Co3Ni2Pd5 (P3m1): adjusting the pressure to reach a set volume per atom

For Co3Ni2Pd5 (P3m1), we look for the pressure at which the volume per atom comes to 12.98 Å³, allowing a deviation of 0.03 Å³. Each run uses EAM in LAMMPS 22 Jul 2025. Calculations are available only at the following settings: 0, 2.5, 5 and 7.5 GPa.

We begin at 0 GPa and obtain 13.17 Å³.

Physics tells us that pressure lowers the volume per atom. With the current value too high, the search moves to 2.5 GPa, which gives 12.98 Å³. With this result inside the tolerance, the search ends after two runs.